Among 9 crystals of space group Amm2, we looked for one with a formation energy of -1.39 eV/atom, within 0.10 eV/atom. The formation energy was calculated with LAK in VASP, candidate by candidate. We started from earlier results. The table gives the mean nearest-neighbour distance for each candidate.

```
candidate     mean nearest-neighbour distance (Å)
KYZr2O6                                     2.150
SnPbSb2Cl2O4                                2.396
Ge4Sn3Pb                                    2.724
Mg3CdSeS3                                   2.493
Ca2GaSb                                     3.011
KYHf2O6                                     2.140
Be3CdSeS3                                   2.228
AlGaIn2Sb3As                                2.678
KScZr2O6                                    2.100
```

For crystals of space group Amm2, earlier data linked mean nearest-neighbour distance and formation energy. A larger mean nearest-neighbour distance mostly came with a higher formation energy. That guided which candidate we tried.

A first calculation on KScZr2O6 gave a formation energy of -3.38 eV/atom. Below the target. A crystal with a larger mean nearest-neighbour distance was needed. We took Mg3CdSeS3 (2.493 Å), which gave -1.44 eV/atom. This crystal met the target of -1.39 eV/atom. The search ended.